## Matching a target bulk modulus within crystals that contain silicon

The search covers 11 crystals that contain silicon. The goal is a bulk modulus of 182 GPa within 4 GPa, calculated for each candidate in turn with LDA in VASP 6.6.1.

The table below lists the formation energy of each candidate, taken from earlier calculations.

<table>
<tr><th>candidate</th><th>structure</th><th>formation energy (eV/atom)</th></tr>
<tr><td>SiGeSn2O8</td><td>Immm</td><td>-2.2524</td></tr>
<tr><td>Hf4TiSi2SnO16</td><td>P-4m2</td><td>-3.3817</td></tr>
<tr><td>HfSiC2</td><td>P3m1</td><td>-0.0520</td></tr>
<tr><td>LiCoIrSi</td><td>F-43m</td><td>-0.6273</td></tr>
<tr><td>Si2SeS3</td><td>P-3m1</td><td>-0.6319</td></tr>
<tr><td>LiIr2Si</td><td>Heusler</td><td>-0.7336</td></tr>
<tr><td>SiGeO4</td><td>Cmmm</td><td>-2.6082</td></tr>
<tr><td>Co3NiSi2</td><td>P2_1/m</td><td>-0.6040</td></tr>
<tr><td>FeSiAs</td><td>half-Heusler</td><td>-0.2382</td></tr>
<tr><td>SiC</td><td>P6_3mc</td><td>-0.2670</td></tr>
<tr><td>W2MoSi6</td><td>C222</td><td>-0.4320</td></tr>
</table>

Earlier results for crystals that contain silicon show that a higher formation energy mostly goes with a lower bulk modulus. We use this to choose the next candidate. For Hf4TiSi2SnO16, the first candidate, you obtain 230 GPa. Too high, so you choose SiGeO4, whose formation energy is higher at -2.6082 eV/atom. The calculation gives 289 GPa. The result for SiGeO4 moves away from the target, against the rule of thumb, so the formation energy is not all that counts. The search continues. Since the value exceeds the target, LiIr2Si comes next, with a higher formation energy of -0.7336 eV/atom. It gives 265 GPa. Since the value exceeds the target, HfSiC2 comes next, with a higher formation energy of -0.0520 eV/atom. It gives 180 GPa. The value is close enough to 182 GPa, so this crystal is the answer.